We want the biaxial strain in the (0001) plane at which WMoTe2Se2 (P-6m2) has a minimum direct gap of 0.74 eV, give or take 0.01 eV. To find it we run PBEsol+D3(BJ) calculations with the unnamed code. The crystal structures were relaxed beforehand with PBE+D3(BJ), and these calculations start from those structures. Now, runs can be done at -2.25, -1.5, -0.75 and 0 %, but not at any other setting.

First we try -2.25 %. That gives 0.82 eV.

The first run lay at the limit of the available settings, and its value is too high. Of the settings left, -1.5 % is taken next. The result is 0.75 eV.

This lands close enough to 0.74 eV, so we are done after two runs.